**Finding the pressure that sets the lattice parameter c of BaSi2 (P6/mmm)**

The lattice parameter c of BaSi2 (P6/mmm) should come to 4.976 Å, give or take 0.003 Å. We vary the pressure and compute the lattice parameter c with SevenNet-0 in SevenNet. The available settings are 0, 0.5, 1, 1.5 and 2 GPa. No other settings can be run.

The first run, at 0 GPa, gives 5.031 Å. Because pressure usually shortens the lattice parameters, a result that is too high calls for a move toward 0.5 GPa. That run gives 5.009 Å. The last step went the right way but not far enough. The next run, at 1.5 GPa, gives 4.976 Å. That matches 4.976 Å within the tolerance, and the search is done.